**Selection of crystals that contain hafnium by effective electron mass**

The objective is to find, among 14 crystals that contain hafnium, a crystal whose effective electron mass is 0.697 mₑ within 0.050 mₑ. Each candidate is calculated separately with mBJ in VASP 6.6.1. The calculations were performed on structures that had been relaxed beforehand with PBEsol.

Earlier calculations provide the band gap for each candidate. These values are given in the following table.

```
candidate,structure,band gap (eV)
Hf2SiGeO8,I-4,6.4
Zr3Hf2O10,C2/m,4.7
Lu2HfSiO7,Cm,6.8
SrCaHf2O6,P4/mmm,5.1
HfSnPb2O6,P4/mmm,3.7
HfSi2Ge2Sn3O16,C2,3.8
HfHgCO,P3m1,1.3
Hf3Si2Ge2SnO16,C2,4.9
Hf2SiSnO8,I-4m2,5.4
HfSiC2,P6_3mc,1.7
Hf2CO6,C2,5.9
Hf4Zn3SnO12,Im-3,4.6
SrHf2PbO6,P4_2/mcm,4.4
HfGeSn2O8,P2/m,3.3
```

Within crystals that contain hafnium, earlier results show a larger effective electron mass for most of those with a larger band gap. This serves as a guide in choosing among the candidates.

The initial candidate is Hf3Si2Ge2SnO16, which gives 0.630 mₑ.

Since the result falls short of the target, the next candidate should have a larger band gap. This is SrCaHf2O6 (5.1 eV), which gives 0.618 mₑ.

Against the expected tendency, SrCaHf2O6 gives a result further from the target. The band gap evidently does not determine the outcome on its own, and the search proceeds. Since the result falls short of the target, the next candidate should have a larger band gap. This is Hf2CO6 (5.9 eV), which gives 1.832 mₑ.

A linear estimate from the last two results places the target near a band gap of 5.2 eV. The closest remaining candidate is Hf2SiSnO8, at 5.4 eV. Its result is 0.714 mₑ.

This is the crystal that was sought, and the search ends.